Using PBEsol in VASP, we search for the biaxial strain in the (0001) plane that gives LiNbS2 (P-6m2) a volume per atom of 15.601 Å³, within a tolerance of 0.020 Å³. Keep in mind that the runs are limited to -1.5, -1, -0.5 and 0 %.

We start at −1 % and get 15.384 Å³. So far the result is too low. We know that stretching a crystal usually gives it more volume. That points us to −0.5 %, and this run gives 15.490 Å³.

Going by a straight line through the two latest runs, the target sits at about +0.02 %. We run at 0 % and obtain 15.601 Å³. That is within the tolerance, so the search ends here after three runs.

The table below lists all the runs described above, in the order they were made.

```
strain (%)  volume per atom (Å³)
−1                        15.384
−0.5                      15.490
0                         15.601
```